Which of the crystals that contain germanium meets a density target

Of 14 crystals that contain germanium, which reaches a density of 8.382 g/cm³ (tolerance 0.300 g/cm³)? Each candidate is calculated in turn with PBEsol in GPAW. The table gives the known mean atomic mass of each candidate.

\begin{tabular}{lr}
\hline
candidate & mean atomic mass (u) \\
\hline
Ni2Pd4Ge3 (Amm2) & 84.6 \\
Rb3Ge3I6Br2Cl (Cm) & 95.4 \\
LaPt2SiGe (Pmm2) & 126.0 \\
IrRu3Ge4 (R3) & 98.2 \\
HfGeN2O (Cc) & 59.0 \\
MoGe (P2\_13) & 84.3 \\
Ti3MoSi3Ge (Pmm2) & 49.6 \\
SiGe2 (C2/m) & 57.8 \\
GePb3C2 (P6\_3mc) & 119.7 \\
SiGe4C (Cm) & 55.1 \\
ZrPtSiGe (Pm) & 96.8 \\
GeSn2C5 (Pmm2) & 46.3 \\
Ge5Te3S2 (Cm) & 81.0 \\
LuCrGe2 (Cmcm) & 93.1 \\
\hline
\end{tabular}

Guide for the search: in crystals that contain germanium, earlier results pair a higher mean atomic mass mostly with a higher density.

Starting with SiGe4C, the density comes out as 4.848 g/cm³. Since the value is below the target, LuCrGe2 follows, with its higher mean atomic mass of 93.1 u. It gives 8.406 g/cm³. This crystal is the one sought. Search complete.